### Screening crystals that contain niobium by volume per atom

Among 10 crystals that contain niobium, we looked for one with a volume per atom of 16.0 Å³, allowing 0.2 Å³, and evaluated the candidates one by one with LDA in GPAW 26.7.0.

For each candidate the mean atomic mass was known beforehand, as the table shows.

```
candidate          structure  mean atomic mass (u)
KNbO3       cubic perovskite                 36.00
CaNbSO2               P4/mmm                 39.41
NbAlRu2              Heusler                 80.51
TaNbMo2                 P2/m                116.44
NbCo               CsCl type                 75.92
NbGaO4                  P2/c                 37.77
Nb2MoN3                P-6m2                 53.96
NbW                    Fd-3m                138.37
NbSe2               P6_3/mmc                 83.62
Nb3AlRhMo3              Pmm2                 87.06
```

The choice is guided by earlier results for crystals that contain niobium, in which a higher mean atomic mass mostly came with a larger volume per atom.

Starting with Nb2MoN3, we obtain 10.1 Å³. This is too low, so we turned to a crystal with a higher mean atomic mass: TaNbMo2, whose mean atomic mass is 116.44 u, gives 15.9 Å³. The result falls within the tolerance, so this is the crystal the search was looking for.